To see where the mean nearest-neighbour distance of SrFePt (Imma) comes to 2.75 Å within 0.01 Å, I varied the strain along [100] under uniaxial stress and calculated each case with PBEsol in VASP 6.6.1. Any run I do has to be at one of -2.4, -1.2, 0, +1.2 and +2.4 %, as no other settings are possible.

I started at 0 % and got 2.79 Å. The last result was too high, and since stretching a crystal usually moves its atoms apart, −1.2 % was the sensible next setting. That run gave 2.77 Å.

A straight line through the last two runs reaches the target at about −2.4 %. The nearest setting I could use was −2.4 %, and it gave 2.75 Å. That falls within the tolerance, so I did not need further runs. It took three runs in all.

Below are all the runs I just described, in the order I made them.

```
strain (%)  mean nearest-neighbour distance (Å)
0                                          2.79
−1.2                                       2.77
−2.4                                       2.75
```